Calculations with EAM in LAMMPS 22 Jul 2025 determine at which biaxial strain in the (0001) plane the in-plane stress of TiAg3 (P6_3/mmc) reaches 3.1 GPa within 0.4 GPa. Calculations are available only at -2, -1, +1 and +2 %.

Starting at +1 %, the result is 1.8 GPa. +2 % is chosen next because the value is too low and more stretching needs more tensile stress. It gives 3.2 GPa. With 3.2 GPa at +2 %, the target of 3.1 GPa is reached after two runs. Exactly 3.1 GPa corresponds, by interpolation between runs, to about +1.93 %.